Aim: find the pressure at which Al2Co4Si3Ge (Cm) has a lattice parameter a of 11.3595 Å, within 0.0100 Å. Method: optPBE-vdW, run in VASP. Calculations are limited to 0, 5, 10 and 15 GPa.

The first run, at 0 GPa, gives 11.6188 Å. 10 GPa is tried next because the value so far is too high and pressure usually shortens the lattice parameters. The result is 11.4336 Å. A straight line through the last two runs reaches the target at about 14.0 GPa. The nearest available setting, 15 GPa, gives 11.3556 Å. That meets the target of 11.3595 Å within the tolerance, so no further runs are needed.